**Choice of pressure for a target maximum atomic spin moment in Nb4VSe8 (P6_3/mmc)**

The task in this entry is to find the pressure at which the maximum atomic spin moment of Nb4VSe8 (P6_3/mmc) comes to 1.41 μB, with a tolerance of 0.01 μB. I use PBEsol in the unnamed code. Only the settings 0, 2, 4 and 8 GPa are open to calculation.

Beginning with 0 GPa, I get 1.54 μB.

The first run used a setting at one end of the available range, and its result was too high. Only the settings on one side of it are left, so I run 4 GPa next. It gives 1.41 μB. The result falls inside the tolerance, and I stop the search at this point.